Search among crystals that contain indium for a specified minimum direct gap

Using GPAW with PBE+D3, the minimum direct gap is calculated for candidates from 11 crystals that contain indium, one at a time, until one reaches 2.2 eV within 0.1 eV.

Earlier calculations give the following values of mean nearest-neighbour distance for the candidates.

| candidate | mean nearest-neighbour distance (Å) |
|---|---|
| InSe (R3m) | 2.6607 |
| AlInO3 (R-3c) | 1.9567 |
| InS (R3m) | 2.5337 |
| AlIn2As3 (P3m1) | 2.5544 |
| In2SeS (P-3m1) | 2.5976 |
| GaInS2 (P-6m2) | 2.4510 |
| AlIn3N4 (P3m1) | 2.0583 |
| InTe (R3m) | 2.8190 |
| AlInO3 (R32) | 1.9840 |
| AlGaInP3 (P3m1) | 2.4167 |
| GaInSeS (P3m1) | 2.5153 |

In earlier work on crystals that contain indium, those with a larger mean nearest-neighbour distance were mostly found to have a smaller minimum direct gap. Candidates are picked with this in mind.

The first candidate is AlIn2As3, whose minimum direct gap comes out at 0.2 eV. The value falls short of the target, so the next candidate should have a smaller mean nearest-neighbour distance. AlInO3 (R-3c), at 1.9567 Å, gives 2.1 eV. That matches the target of 2.2 eV to within tolerance, so this crystal is the one sought, found after two runs.